Screening sulfur-doped crystals that contain phosphorus for a given maximum gap near the Fermi level

Which of 9 sulfur-doped crystals that contain phosphorus has a maximum gap near the Fermi level of 1.231 eV, within 0.040 eV? We calculate the maximum gap near the Fermi level for one candidate at a time with PBE in GPAW 26.7.0.

The change in volume per atom of every candidate is already known from earlier calculations. The table below collects these values.

| candidate | crystal structure | defect | change in volume (%) |
|---|---|---|---|
| Zn2PBr | R3m | S-doped, +1% biaxial strain in the (0001) plane, cell of 28 atoms | -0.22 |
| Al3AsP2 | Cm | S-doped, cell of 24 atoms | -1.55 |
| Al5AsP4 | R3m | S-doped, cell of 30 atoms | -0.27 |
| AlInAsP | P3m1 | S-doped, cell of 36 atoms | 0.80 |
| AlP | Imm2 | S-doped, +0.8% biaxial strain in the (110) plane, cell of 32 atoms | -0.45 |
| B6P | R-3m | S-doped, cell of 28 atoms | 0.77 |
| NaGe3P3 | Pmc2_1 | S-doped, cell of 28 atoms | 0.40 |
| BaCa2AsP | P4mm | S-doped, cell of 30 atoms | -0.03 |
| Al8As5P3 | Cm | S-doped, cell of 32 atoms | -1.15 |

Earlier work on sulfur-doped crystals that contain phosphorus suggests a helpful rule for them: where the change in volume per atom is larger, the maximum gap near the Fermi level is mostly smaller. This guides the choice.

The first candidate is S-doped BaCa2AsP, with a maximum gap near the Fermi level of 1.608 eV.

Too high, so a larger change in volume per atom is called for. The next choice is S-doped B6P, at 0.77 %, and it yields 1.208 eV.

This is the crystal we were looking for, so the search stops here.